# Strain along [001] under uniaxial stress and the band gap of Si (I-43m): locating a target value

The task is to find the strain along [001] under uniaxial stress at which Si (I-43m) has a band gap of 1.22 eV. A deviation of 0.01 eV is allowed. Each run is a calculation with PW91, done in GPAW 26.7.0. Before these calculations, the structures had been relaxed with PBE. The allowed settings are 0, +1.2, +2.4 and +3.6 %. We cannot run a calculation at any other setting.

We start at 0 %. The result is 1.44 eV. The first run used a setting at one end of the range, and its value is too high. Only settings on one side remain. The next run uses +1.2 %. It gives 1.37 eV. A straight line through the last two runs reaches the target at about +3.8 %. The nearest setting available is +3.6 %. It gives 1.22 eV. This value is close enough to the target of 1.22 eV. The search stops here.